### Pressure and the mean nearest-neighbour distance of TaAsCl (R3m)

Task: find the pressure at which TaAsCl (R3m) has a mean nearest-neighbour distance of 2.6165 Å (tolerance 0.0005 Å). Method: PBE+D3(BJ), in VASP. Given: calculations can be carried out at 0, 0.5, 1 and 2 GPa and at no intermediate or further setting.

At 0.5 GPa, the first run gives 2.6148 Å. The value is too low. Given that pressure usually brings the atoms closer together, the appropriate next setting is 0 GPa. The run with 0 GPa gives 2.6174 Å. Search ended without a match. Adjacent settings 0 GPa and 0.5 GPa bracket 2.6165 Å, yet neither is within the tolerance. The nearer result is that of 0 GPa, 2.6174 Å. By linear interpolation, the target would be reached at about 0.17 GPa.